We are looking among 10 crystals that contain phosphorus for one with a density of 9.64 g/cm³, give or take 0.10 g/cm³. Each candidate is calculated separately with LDA in GPAW. The mean atomic mass of each candidate is already known and listed here.

```
candidate      structure  mean atomic mass (u)
Al2InAs2P           Imm2                 58.27
Rh2P        antifluorite                 78.93
B3PN2                R32                 15.24
Ga3Sb2P             Imm2                 80.61
Mg2PBr             P-6m2                 39.87
MgCd2AsP            P3m1                 71.00
LaFe4P12            Im-3                 43.18
AlGaPN              P3m1                 35.42
Al2Ga2As3P            Pm                 56.14
Ga4SbP3           P6_3mc                 61.70
```

Among crystals that contain phosphorus, a higher mean atomic mass has mostly gone with a higher density in earlier results. That guides which candidate we try.

For LaFe4P12, the first candidate, the density is 5.33 g/cm³. Below the target, so a higher mean atomic mass is next: Rh2P with 78.93 u. Result: 9.64 g/cm³. So this crystal is the one we were looking for.